A search of crystals that contain selenium for a given electronic permittivity

The target is an electronic permittivity of 7.387, within 0.200, among 9 crystals that contain selenium. Calculations with r2SCAN+D3(BJ)-ATM in the unnamed plane-wave code were done for one candidate at a time. The following table shows the minimum direct gap of each candidate, which was obtained in earlier calculations.

```
candidate	structure	minimum direct gap (eV)
WMoSeS3	P3m1	1.65
Al4Se3S	P3m1	2.77
ZnSe	zinc blende	1.92
TeSeO6	R-3	1.69
LaLuSe3	Pnma	2.19
MgZn3Se4	P3m1	2.11
AlCuSe2	P6_3/mmc	1.53
MoTeSe	R3m	1.37
CaSe	rock salt	3.44
```

For crystals that contain selenium, earlier results suggest that a larger minimum direct gap usually goes with a lower electronic permittivity. This trend helped to decide which candidate to try next.

The search started with Al4Se3S, giving an electronic permittivity of 5.717.

As this is too low, a crystal with a smaller minimum direct gap was needed, and LaLuSe3, at 2.19 eV, gives 7.292.

The result is within the tolerance of the target, which means this is the crystal being looked for. The search took two runs.